The target is a mean nearest-neighbour distance of 2.3637 Å for Al3Ni5 (Cmmm), within 0.0020 Å, and the setting to be found is the biaxial strain in the (001) plane. All runs use EAM in LAMMPS. Calculations can be run only at the following settings: -3, -2, -1 and 0 %.

The search begins at 0 %. The result is 2.4137 Å. With the result too high, the choice of the next setting follows from the fact that stretching a crystal usually moves its atoms apart. Running -1 % gives 2.3989 Å. A linear estimate from the last two runs puts the target at about -3.4 %. We run the nearest available setting, -3 %, and get 2.3638 Å. That result is close enough to 2.3637 Å, and the search stops.